The question: which of 10 crystals of three elements has an effective hole mass of 0.504 mₑ, within 0.010 mₑ? We calculate the effective hole mass with PBEsol in VASP, one candidate at a time. Earlier calculations give us the band gap of every candidate, listed below.

| candidate | structure | band gap (eV) |
|---|---|---|
| LiCuS | half-Heusler | 1.0 |
| Ba4Sb2O | I4/mmm | 0.5 |
| CaCd2P2 | P-3m1 | 0.9 |
| Al5GaP6 | Cm | 1.4 |
| AlAuS2 | I-42d | 0.7 |
| Al7GaP8 | Pm | 1.6 |
| Al2Ga3N5 | I-4m2 | 2.5 |
| B3AsP2 | Pmm2 | 1.0 |
| Mg3SeS2 | R3 | 3.0 |
| Zn3SeS2 | I-4m2 | 1.7 |

Earlier results for crystals of three elements show that those with a larger band gap mostly have a larger effective hole mass. We use this to guide the choice. We begin with Al7GaP8, which gives 0.416 mₑ. Below the target, so we choose Zn3SeS2, whose band gap of 1.7 eV is larger, and obtain 0.320 mₑ. Zn3SeS2 does not follow the rule of thumb, as its result lies further from the target. So the band gap alone does not settle it, and we continue. Since the result is below the target, we pick Al2Ga3N5, with a larger band gap of 2.5 eV. Result: 0.504 mₑ. This is the crystal we were looking for, found after three runs.